Target mean nearest-neighbour distance for HfPtSe2S2 (single layer): search over the biaxial strain in its plane

At which biaxial strain in its plane does the mean nearest-neighbour distance of HfPtSe2S2 (single layer) reach 2.471 Å, within 0.001 Å? We answer this with PBEsol calculations in GPAW. The choice of setting is limited to 0, +0.8, +1.6 and +3.2 %.

The search begins at 0 %, which gives 2.463 Å.

So far the value is too low. We know that stretching a crystal usually moves its atoms apart. The search therefore moves to +1.6 % and obtains 2.471 Å.

That is close enough to 2.471 Å. No further runs are needed.